### A worked example: pressure and the volume per atom of SnAs (rock salt)

Our question: at what pressure does the volume per atom of SnAs (rock salt) reach 22.798 Å³, within 0.060 Å³? We answer it with PBE+D3(BJ) calculations in Quantum ESPRESSO 7.5. The available settings are 0, 1, 2, 3 and 4 GPa. No values in between can be computed here.

First try: 0 GPa. This gives 23.404 Å³. Physics tells us that pressure lowers the volume per atom. The value is too high, so we step to 1 GPa. The result is 23.100 Å³. Fit a straight line to the last two points. The target falls at roughly 2.0 GPa. So we run at 2 GPa, the nearest setting. We get 22.807 Å³. That is within the tolerance, so the search ends.

All runs are collected in the following table. They appear in the order in which they were done.

```
pressure (GPa)  volume per atom (Å³)
0                             23.404
1                             23.100
2                             22.807
```